Among 12 films that contain arsenic, we look for one that reaches an ionisation energy of 5.421 eV, within 0.040 eV, calculating each candidate with PBEsol in Quantum ESPRESSO 7.5. Earlier calculations give the band gap of each candidate, as the following table lists.

| candidate | crystal structure | film | band gap (eV) |
|---|---|---|---|
| Al2AsP(11-20) | R3m | 7.9 Å | 1.152 |
| Cd2AsCl(11-20) | P3m1 | 8.9 Å | 0.701 |
| Al2Ga3AsP4(010) | Cm | 7.8 Å | 1.136 |
| Al5As4P(11-20) | R3m | 6.0 Å | 0.244 |
| In5Sb3As2(11-20) | R3m | 9.0 Å | 0.762 |
| Al3Ga3Sb2As3P(010) | Cm | 12.3 Å | 0.719 |
| Hg2AsI(11-20) | R3m | 6.8 Å | 1.611 |
| GaInAsN(11-20) | R3m | 7.2 Å | 0.186 |
| Al3In2SbAs4(11-20) | R3m | 8.4 Å | 1.003 |
| Al3Ga2As3P2(11-20) | R3m | 7.9 Å | 1.049 |
| KSn2AsBr2(11-20) | P-6m2 | 8.3 Å | 0.510 |
| Ga2InAs2P(100) | Imm2 | 4.1 Å | 1.621 |

Among films that contain arsenic, a larger band gap mostly goes with a higher ionisation energy, as earlier results show. The search uses this to choose its candidates.

The search starts with Al3In2SbAs4(11-20), whose ionisation energy comes out as 5.120 eV. The value falls short, so the search moves to a larger band gap. Al2AsP(11-20), at 1.152 eV, returns 5.565 eV. From a straight line through the last two results, the target corresponds to a band gap of about 1.104 eV. Of the crystals left, Al2Ga3AsP4(010) (1.136 eV) fits best and returns 5.441 eV. So the search ends here, with the crystal it looks for.